Using PBEsol in VASP, I compute the surface energy of one candidate after another among 12 films that contain tungsten until one is at 1.62 J/m² to within 0.09 J/m².

From earlier calculations I already have the mean nearest-neighbour distance of each candidate:

```
candidate      crystal structure    film  mean nearest-neighbour distance (Å)
NbWSi4(100)                 C2/m   8.0 Å                               2.5499
WAs(110)                  I4_1md   7.1 Å                               2.4876
Cu5W(10-10)               P6_322  11.6 Å                               2.4945
W2Mo3(001)                  C2/m   8.1 Å                               2.5694
Ti2NbWO8(001)               Immm   3.4 Å                               1.9208
WP2(010)                  Cmc2_1  16.7 Å                               2.2715
TiW(010)                    Cmmm   6.8 Å                               2.6760
WMo2Si6(001)                Immm  19.2 Å                               2.5699
TaWO4(110)                I4_1md   9.8 Å                               1.9537
WMo2(10-10)            CdI2 type   7.7 Å                               2.5736
HfNi4W(100)                 C2/m  15.6 Å                               2.5055
Li4WO4(101)                 I4/m  11.6 Å                               1.9083
```

Earlier results for films that contain tungsten show that those with a larger mean nearest-neighbour distance mostly have a higher surface energy. I use this to choose the next candidate. I started with WMo2Si6(001) and got 2.92 J/m². To bring the value down I chose WP2(010), whose mean nearest-neighbour distance of 2.2715 Å is smaller. Its result is 1.70 J/m². Good enough: this crystal meets the target, and it took two runs.